## A search of crystals of space group I4/mmm for a specified maximum zone-centre phonon frequency without LO shift

We sought, among 12 crystals of space group I4/mmm, a crystal with a maximum zone-centre phonon frequency without LO shift of 336 cm⁻¹ to within 30 cm⁻¹. Candidates were calculated one after another with PBEsol using VASP.

As a starting point, the table below lists the volume per atom of each candidate as obtained in earlier calculations.

\begin{tabular}{lr}
\hline
candidate & volume per atom (Å³) \\
\hline
Nb2VCN2 & 10.110 \\
Na3BrCl2 & 23.292 \\
Sr2ZnAs2 & 30.997 \\
Sn3SeS2 & 24.486 \\
CuAgSn & 17.840 \\
K2SrTa2O7 & 14.306 \\
NaAgO & 16.931 \\
Li2Ag3 & 15.392 \\
Y2Al3N5 & 11.213 \\
MgPb2SeS2 & 24.082 \\
Li2YB2C & 12.532 \\
NbNi2Si2 & 12.660 \\
\hline
\end{tabular}

Earlier results for crystals of space group I4/mmm show that those with a larger volume per atom mostly have a lower maximum zone-centre phonon frequency without LO shift. This trend was used to guide the choice among the candidates. We began with Li2YB2C, for which the maximum zone-centre phonon frequency without LO shift is 1404 cm⁻¹. To lower the result, we selected a crystal with a larger volume per atom: Sr2ZnAs2, at 30.997 Å³. Its calculation yields 327 cm⁻¹. This crystal thus satisfies the target of 336 cm⁻¹ within the tolerance and is the one sought.